Using VASP 6.6.1 with r2SCAN, I searched for the biaxial strain in the (0001) plane at which the mean nearest-neighbour distance of Au3PdSn (P3m1) comes to 2.7251 Å, within 0.0010 Å. The settings we could run are -2.25, -1.5, -0.75 and 0 %. Nothing in between was computed.

The first calculation, at -1.5 %, gives 2.7280 Å. Stretching a crystal usually moves its atoms apart. Given that the value is too high, -2.25 % is the sensible next setting, and it gives 2.7212 Å. No setting hits the target. -2.25 % and -1.5 % are neighbours and their results bracket 2.7251 Å, yet both fall outside the tolerance. Best of the two is -1.5 % at 2.7280 Å. Interpolating linearly, the target would be reached near -1.82 %.